Sought is the crystal among 10 crystals that contain germanium with a mean nearest-neighbour distance of 2.50 Å, within 0.01 Å. The mean nearest-neighbour distance is calculated one candidate at a time with PET-MAD-S 1.6 in UPET.

For each candidate, the known mean atomic mass is given in the following table.

| candidate | mean atomic mass (u) |
|---|---|
| Si5Ge3 (Cm) | 44.8 |
| Hf2SiGeO8 (Cmm2) | 48.8 |
| Sc2GeSe (R-3m) | 60.4 |
| Si2Ge3Sn (Cmc2_1) | 65.5 |
| Ge2SnPb3C2 (R3m) | 113.7 |
| Si5Ge (P3m1) | 35.5 |
| Si7GeSn2 (Imm2) | 50.7 |
| LaPt2GePb (Pmm2) | 161.8 |
| HfNiGe (Pnma) | 103.3 |
| Hg2GeSnBi3P (P1) | 156.3 |

Among crystals that contain germanium, a higher mean atomic mass has mostly been found together with a larger mean nearest-neighbour distance in earlier calculations, and the search is guided accordingly.

The search starts with Si2Ge3Sn, for which 2.44 Å is obtained. Since the value is too low, HfNiGe is calculated next for its higher mean atomic mass of 103.3 u. The result is 2.50 Å. The search among the crystals ends here, since this one fulfils the condition.